Among 13 point defects in crystals that contain silicon, one with a defect formation energy of 7.2 eV, within 0.7 eV, is wanted. The calculations are done with r2SCAN+D3(BJ) in the unnamed plane-wave code, candidate by candidate. Earlier calculations give the outward shift of the neighbours for every candidate, as shown in the following table.

```
candidate	crystal structure	defect	mean outward shift of neighbours (Å)
ThCu2Si2	I4/mmm	Cu-on-Si antisite, cell of 25 atoms	0.032
Mg2SiO4	spinel	Si vacancy, cell of 55 atoms	0.365
Si2GeN4	Imma	Si vacancy (4-fold site), cell of 55 atoms	0.222
Zn2SiGeAs4	I-4	Si-on-Ge antisite, cell of 40 atoms	-0.064
Si3Ge7C4	R3m	Ge vacancy (site 3 of 7), cell of 41 atoms	0.352
LaIrSi3	I4mm	Ir vacancy, cell of 44 atoms	-0.031
SrAuSi3	I4mm	Si vacancy (4-fold site), +0.75% biaxial strain in the (001) plane, cell of 24 atoms	0.096
ZrSiC2	R3m	Si vacancy, cell of 63 atoms	0.448
SiGe3Sn2N8	R3m	Sn vacancy (4-fold site), cell of 27 atoms	0.046
Si3SnC4	P-43m	Sn-on-Si antisite, cell of 64 atoms	0.211
Th2SiGeO8	I-4m2	Si vacancy, cell of 47 atoms	0.059
WSiC2	P3m1	Si-on-W antisite (site 2 of 3), cell of 48 atoms	-0.157
Nb10Si6C	P-31m	Si-on-Nb antisite (site 1 of 3), cell of 34 atoms	-0.046
```

The choice of candidate is guided by earlier results for point defects in crystals that contain silicon, in which a larger outward shift of the neighbours mostly came with a higher defect formation energy.

1. For the Si-on-Ge antisite in Zn2SiGeAs4, the first candidate, the calculated defect formation energy is -0.2 eV.
2. The value lies below the target. We therefore choose a crystal with a larger outward shift of the neighbours, namely the Sn-on-Si antisite in Si3SnC4 (0.211 Å), which gives 2.4 eV.
3. Since the result is below the target, we look for a larger outward shift of the neighbours. The Ge vacancy in Si3Ge7C4, at 0.352 Å, gives 2.4 eV.
4. Too low. The next choice is the Si vacancy in ZrSiC2, with a larger outward shift of the neighbours of 0.448 Å, and it yields 7.1 eV.

With a result this close to 7.2 eV, this crystal is the answer, found after four runs.